Among 16 crystals that contain oxygen, I want the one whose band gap comes to 3.647 eV within 0.200 eV. The band gap is calculated with mBJ in VASP, candidate by candidate. I did not relax the structures with the method used for these numbers. They were relaxed with PBE first. The mean atomic mass is already known for every candidate:

```
candidate	structure	mean atomic mass (u)
CaYGaO4	I4mm	37.53
LaCuSeO	P4/nmm	74.36
ZrGeO3	P4mm	42.37
SnO2	I4/m	50.24
HfSiO4	I4_1/amd	45.10
MgZn2CdSn2O8	Pm	45.21
SrTiO3	I4/mcm	36.70
ZrHfTi2O8	P2	41.12
Ni4SiGeO8	F-43m	33.11
CsLi6BiO6	R-3m	34.25
NaNbO3	R3m	32.78
SiO2	P3_121	20.03
Ag2PbO2	C2/c	90.99
SiGe2SnO8	Pmmm	35.00
AlGa2InO6	R3	37.72
Mg3N2O8	P2_1/c	17.61
```

Among crystals that contain oxygen, a higher mean atomic mass has mostly gone with a smaller band gap in earlier results, so I let the mean atomic mass guide my choice. I start with CaYGaO4: 5.123 eV. That is above the target. I move to a higher mean atomic mass and take SnO2 (50.24 u), which gives 3.236 eV. Taking the last two results as a straight line, the target lies at a mean atomic mass near 47.47 u, so I calculate MgZn2CdSn2O8 (45.21 u) next: 2.656 eV. For MgZn2CdSn2O8 the value went the wrong way despite its mean atomic mass, so the rule of thumb does not hold every time. The search continues. Since the value is too low, I pick AlGa2InO6, whose mean atomic mass is lower at 37.72 u. Result: 4.279 eV. Drawing a straight line through the last two points, I expect the target near a mean atomic mass of 40.64 u. I take ZrHfTi2O8 (41.12 u) and get 3.781 eV. It matches 3.647 eV within the tolerance, so this is the crystal I wanted.